A lattice parameter c of 7.5683 Å, within 0.0200 Å, was sought for KLiTe (P4/nmm) by varying the pressure. All runs were performed with vdW-DF-C09 in SIESTA. The settings available for the runs are limited to 0, 1, 2 and 4 GPa.

The calculation at 0 GPa, the first of the series, gave 7.6309 Å. Because pressure usually shortens the lattice parameters, a value that is too high indicates on which side the next setting should lie. Accordingly, 2 GPa was tried, with a result of 7.4093 Å. A linear estimate from the last two runs places the target near 0.6 GPa. The run was made at 1 GPa, the closest setting available, and gave 7.5138 Å. The search was concluded without success. Neighbouring settings 0 GPa and 1 GPa give results on either side of 7.5683 Å, but outside the tolerance. A linear estimate puts the target at roughly 0.5 GPa, while the best available result is 7.5138 Å, for 1 GPa.